Which of 12 crystals that contain tellurium has a band gap of 0.843 eV, within 0.080 eV? We answer this by calculating candidates one by one with MS2 in GPAW. The geometries used here come from an earlier relaxation with PBE.

The candidates and their known mean atomic mass are these:

\begin{tabular}{lrr}
\hline
candidate & structure & mean atomic mass (u) \\
\hline
LiGaTe2 & I-42d & 83 \\
LaTe & rock salt & 133 \\
B2TeS2 & I4\_1md & 43 \\
Ba2CuTe3 & P-6 & 120 \\
PbTe & rock salt & 167 \\
GeBiSbTe4 & I-4m2 & 131 \\
Na2Sb2TeS3 & Cm & 64 \\
ZnCd3TeSe3 & R3m & 96 \\
Sc3CuTe2S3 & P-62m & 61 \\
Na2Bi2TeS3 & Cm & 86 \\
SnPb3Te2S2 & P4/mmm & 132 \\
CaTiTeO2 & P4/mmm & 50 \\
\hline
\end{tabular}

The choice is guided by a trend seen in earlier results for crystals that contain tellurium: a higher mean atomic mass mostly comes with a smaller band gap.

1. A first calculation for Na2Sb2TeS3 yields a band gap of 1.030 eV.
2. The result is too high. Following the rule of thumb, we pick LiGaTe2, which has a higher mean atomic mass of 83 u, and obtain 1.991 eV.
3. Against expectation, LiGaTe2 moved away from the target, a reminder that the mean atomic mass is only a rough guide. Since the result is too high, we move to LaTe, whose mean atomic mass of 133 u is higher. Its result is 0.000 eV.
4. The last two results, taken along a straight line, point to a mean atomic mass of about 112 u. Among those left, Ba2CuTe3 with 120 u is nearest, and it gives 0.000 eV.
5. The value lies below the target, so the next candidate should have a lower mean atomic mass. We choose Na2Bi2TeS3 (86 u) and obtain 1.282 eV.
6. A linear estimate from the last two results suggests a mean atomic mass near 98 u. The closest remaining candidate is ZnCd3TeSe3, at 96 u, which yields 0.813 eV.

The result agrees with 0.843 eV within the tolerance, so this is the crystal that was sought.